The question is which biaxial strain in the (0001) plane gives B2PN (R3m) a mean nearest-neighbour distance of 1.6727 Å, within 0.0008 Å. Runs at several settings with LDA in Quantum ESPRESSO answer it. For reference, the available settings are -2.4, -1.6, -0.8 and 0 %, and no others.

At -0.8 %, the first calculation yields 1.6666 Å. The value so far is too low. Since stretching a crystal usually moves its atoms apart, the next run moves to 0 %, which gives 1.6723 Å. That is close enough to the target of 1.6727 Å, and the search stops here.